For Ge2TeS (Cm) I looked for the biaxial strain in the (001) plane that gives a strain normal to the plane of 1.90 %, accepting a deviation of up to 0.20 %. The calculations were done with r2SCAN in VASP 6.6.1. Only the following settings can be run: -2, -1, +1 and +2 %.

The first run, at +1 %, gives -0.87 %. The value so far is too low. Since a crystal that is stretched in a plane usually gets thinner across it, I moved to -1 %, which gave 0.80 %. A straight line through the last two runs reaches the target at about -2.3 %. The nearest available setting is -2 %, which gives 1.80 %. This is close enough to the target of 1.90 %, and the search ends after three runs.